### Finding the strain along [100] under uniaxial stress that gives Si4GeSn (Cm) a target volume per atom

For Si4GeSn (Cm), the goal is a volume per atom of 24.513 Å³ within 0.020 Å³, and PBEsol calculations in GPAW are used to find the strain along [100] under uniaxial stress that achieves it. Runs were possible at 0, +0.8, +1.6 and +2.4 % and at no other settings, which limits the question to these points.

The first run, at +2.4 %, gives 24.738 Å³.

The value so far was too high. Because stretching a crystal usually gives it more volume, the next run used +0.8 %, which gave 24.509 Å³.

This lies within the tolerance, so the search ends here.